The question was which of 13 crystals of four elements reaches a formation energy of -0.53 eV/atom within 0.10 eV/atom, and we answered it by calculating one candidate at a time with r2SCAN in VASP. Earlier calculations give the mean nearest-neighbour distance of each candidate, listed below.

```
candidate    structure  mean nearest-neighbour distance (Å)
K2LiSbI6         Fm-3m                                3.196
Mg2Zn2SeS3          P1                                2.386
AlGaBi2Sb4       I-42m                                2.781
TaNb3P2N2           Pm                                2.200
La2YScO6         P-3m1                                2.292
Zn2GaAgS4       Pmn2_1                                2.322
BePb2SeS2         P3m1                                2.488
LaLuAl2O6       P2_1/c                                1.856
CsRb6Na5O12       Pmm2                                2.080
Y3ScIn2N6         Pmmm                                2.364
Al2GaInP4           Cm                                2.380
MgSc4ZnO8        F-43m                                2.051
MnNiPdPt          P2/m                                2.658
```

Among crystals of four elements, a larger mean nearest-neighbour distance has mostly gone with a higher formation energy in earlier results, and this guides which candidate to try.

Starting with Zn2GaAgS4, we obtain -0.80 eV/atom. This is too low, so we turned to a crystal with a larger mean nearest-neighbour distance: Mg2Zn2SeS3, whose mean nearest-neighbour distance is 2.386 Å, gives -1.26 eV/atom. Against the rule of thumb, Mg2Zn2SeS3 took the value further from the target, which shows that the mean nearest-neighbour distance alone does not decide the outcome. The search went on. Since the result is too low, we chose MnNiPdPt, whose mean nearest-neighbour distance is larger at 2.658 Å, and obtained -0.29 eV/atom. Joining the last two results by a straight line suggests a mean nearest-neighbour distance of roughly 2.591 Å. The closest remaining candidate is BePb2SeS2, at 2.488 Å, which yields -0.56 eV/atom. This lies within the tolerance around the target of -0.53 eV/atom, so this crystal is the one sought, found after four runs.